Which of 12 films that contain tin has a work function of 4.11 eV, within 0.03 eV? The work function is calculated for one candidate at a time with PBEsol in the unnamed plane-wave code.

Candidates and their mean nearest-neighbour distance, from prior calculations:

| candidate | crystal structure | film | mean nearest-neighbour distance (Å) |
|---|---|---|---|
| Fe6SiSn(0001) | – | 8 Å, Si at the surface | 2.462 |
| CaGaSn(10-10) | – | 8 Å, Sn at the surface | 2.848 |
| InAgSn(010) | Amm2 | 5.2 Å | 2.915 |
| Ni3Sn(100) | Pmmn | 10.5 Å | 2.521 |
| Mg3Zn3Sn2(0001) | – | 10 Å, Zn at the surface | 2.867 |
| Fe3Sn(0001) | P6_3/mmc | 4.3 Å | 2.453 |
| Ti3Sn(110) | Fm-3m | 6.9 Å | 2.759 |
| Mg2PtSn(0001) | P6_3/mmc | 16.9 Å | 2.707 |
| Ti3Mn3Rh3Ge2Sn(110) | – | 13 Å, Sn at the surface | 2.539 |
| AuSn2(111) | fluorite | 11.6 Å | 2.860 |
| InCuAuSn(10-10) | – | 7 Å, In at the surface | 2.623 |
| Sn4As3(10-11) | R-3m | 3.5 Å | 2.669 |

Among films that contain tin, a larger mean nearest-neighbour distance mostly goes with a smaller work function, according to earlier results. The search uses this. First calculated: Fe6SiSn(0001), at 4.68 eV. Too high. The next choice is Sn4As3(10-11), whose mean nearest-neighbour distance is larger at 2.669 Å. It yields 4.41 eV. From the last two points, a linear estimate points to a mean nearest-neighbour distance of roughly 2.899 Å. InAgSn(010), with 2.915 Å, is the nearest candidate left. Its result is 4.14 eV. This crystal meets the criterion, so no further candidates are checked.